### Dependence of the lattice parameter c of SrLi4TeC (R3m) on pressure

For SrLi4TeC (R3m), we seek the pressure giving a lattice parameter c of 23.177 Å, with a tolerance of 0.080 Å, from PET-OMat-S calculations carried out in UPET. Calculations are available only at 0, 3, 6 and 9 GPa.

The first run, at 0 GPa, gives 24.375 Å. It is known that pressure usually shortens the lattice parameters. As the result was too high, the search moved to 6 GPa and obtained 23.153 Å. This value falls within the tolerance, and no further runs are needed. Interpolation between the runs places the exact value of 23.177 Å at about 5.88 GPa.